**Searching crystals of three elements for a target cohesive energy**

Which of 10 crystals of three elements has a cohesive energy of 6.6 eV/atom, within 0.2 eV/atom? We calculate the cohesive energy for one candidate at a time with LDA in the unnamed code. The mean atomic mass needs no new calculation. Its values for all candidates are:

| candidate | mean atomic mass (u) |
|---|---|
| ZnSnN2 (Pna2_1) | 53.03 |
| WSeS (P-3m1) | 98.29 |
| BaTaO3 (Pm-3m) | 73.26 |
| ScOF (P2_1/c) | 26.65 |
| CsGeBr3 (Pm-3m) | 89.05 |
| ZrSiS (P4/nmm) | 50.46 |
| Ge2Sb2Te5 (Cm) | 114.09 |
| LiGeN (P6_3mc) | 31.19 |
| CsHgBr3 (cubic perovskite) | 114.64 |
| Ba2TiO4 (P4/mmm) | 55.22 |

For crystals of three elements, earlier results link a higher mean atomic mass to a lower cohesive energy in most cases. The choice of candidates follows this rule. First we calculate ScOF: the cohesive energy is 7.6 eV/atom. The result exceeds the target. We pick a crystal with a higher mean atomic mass, ZrSiS at 50.46 u, and obtain 6.9 eV/atom. The last two results, joined by a straight line, point to a mean atomic mass near 60.66 u. Running Ba2TiO4, whose mean atomic mass of 55.22 u is the nearest among those left, gives 7.0 eV/atom. Ba2TiO4 does not follow the rule of thumb: its result lies further from the target. Other factors besides the mean atomic mass matter, so we continue. We need a lower value and therefore a higher mean atomic mass. The next candidate, BaTaO3 (73.26 u), yields 7.9 eV/atom. BaTaO3 went the wrong way relative to the target. The mean atomic mass does not tell the whole story, so the search continues. Since the value is above the target, the next choice is WSeS, whose mean atomic mass is higher at 98.29 u. The result is 6.6 eV/atom. This crystal is the one that was looked for, and the search ends.